## Screening point defects in crystals that contain hafnium by change in volume per atom

The search is for a crystal among 13 point defects in crystals that contain hafnium whose change in volume per atom is 0.51 %, within 0.10 %. Candidates are calculated one at a time with rVV10 in the unnamed code.

From earlier calculations, the distances to the site's neighbours of the candidates are as follows.

| candidate | crystal structure | defect | mean distance to neighbours (Å) |
|---|---|---|---|
| ZrHf3S8 | P-3m1 | Ta-doped, cell of 36 atoms | 2.5151 |
| Hf3Te2 | I4/mmm | 10% S | 2.6746 |
| Zr2Hf3Se7S3 | P3m1 | Cl-doped, cell of 45 atoms | 2.7554 |
| Hf2TeSeS2 | P3m1 | 12.5% Sc | 2.5598 |
| Hf2SnSe3S3 | P3m1 | In-doped, cell of 36 atoms | 2.6606 |
| HfS2 | CdI2 type | Sr-doped, cell of 27 atoms | 2.8538 |
| HfTe2 | CdI2 type | I-doped, cell of 27 atoms | 3.0407 |
| Hf5Te3Se7 | P3m1 | Nb-doped, cell of 45 atoms | 2.7704 |
| HfSe2 | CdI2 type | Sb-doped, cell of 27 atoms | 2.8279 |
| Hf2TaSnS8 | P3m1 | La-doped, cell of 48 atoms | 2.7753 |
| Zr2HfTe2Se2S2 | C2 | Ti-doped, cell of 27 atoms | 2.6514 |
| Hf2TiTaSe8 | C2/m | P-doped, cell of 36 atoms | 2.5074 |
| ZrHfTe2Se2 | P2/m | S-doped, cell of 24 atoms | 2.5670 |

Among point defects in crystals that contain hafnium, a larger distance to the site's neighbours has mostly gone together with a larger change in volume per atom in earlier results, and the choice of candidates follows this trend. The calculation for the first candidate, P-doped Hf2TiTaSe8, yields -0.17 %. The result is too low. The next candidate therefore has a larger distance to the site's neighbours: S-doped ZrHfTe2Se2, at 2.5670 Å, which gives -1.30 %. Contrary to the rule of thumb, the result for S-doped ZrHfTe2Se2 moved away from the target. The distance to the site's neighbours does not settle the matter, so further candidates follow. To raise the value, a crystal with a larger distance to the site's neighbours is needed. Nb-doped Hf5Te3Se7, with 2.7704 Å, gives -0.99 %. Since the value is too low, I-doped HfTe2 is chosen next for its larger distance to the site's neighbours of 3.0407 Å. It yields 0.56 %. This crystal meets the target, and the search ends after four runs.